For NbV3O8 (Cmmm), which shear strain between [001] and [100] brings the mean nearest-neighbour distance to 1.9427 Å? We accept a result within 0.0009 Å. Calculations are done with PBE, using VASP 6.6.1. Runs are possible only at 0, +2.25, +4.5 and +6.75 %.

The search begins at 0 %, where the value is 1.9543 Å.

The first run used the setting at one end of the range, and its value came out too high. Only settings on one side remain, so +2.25 % is next. It gives 1.9482 Å.

The last two runs define a straight line. It meets the target at roughly +4.3 %. At +4.5 %, the nearest setting, we get 1.9423 Å.

Close enough. The search stops after three runs.